## Searching crystals of space group Fmmm that contain silicon for a target formation energy

Which of 12 crystals of space group Fmmm that contain silicon has a formation energy of −0.63 eV/atom, within 0.01 eV/atom? We calculate formation energy for one candidate at a time, at the r2SCAN+SOC level with the unnamed code. For each candidate, the volume per atom from earlier calculations is shown below.

| candidate | volume per atom (Å³) |
|---|---|
| HfMoSi | 16.100 |
| ZrMoSi | 16.360 |
| NbW2Si6 | 13.780 |
| NbMoSi | 15.299 |
| TaNbSi | 16.149 |
| TiMoSi | 14.773 |
| HfTaSi | 17.027 |
| VW2Si6 | 13.154 |
| TaW2Si6 | 13.746 |
| W2MoSi6 | 13.393 |
| ZrTaSi | 17.378 |
| TaMoSi | 15.206 |

Earlier results for crystals of space group Fmmm that contain silicon indicate that those with a larger volume per atom mostly have a lower formation energy, which is used to guide the search. For VW2Si6, the first candidate, the calculated formation energy is −0.33 eV/atom. Next is TaNbSi, whose volume per atom of 16.149 Å³ is larger. Its result is −0.63 eV/atom. This identifies the crystal sought, which concludes the search.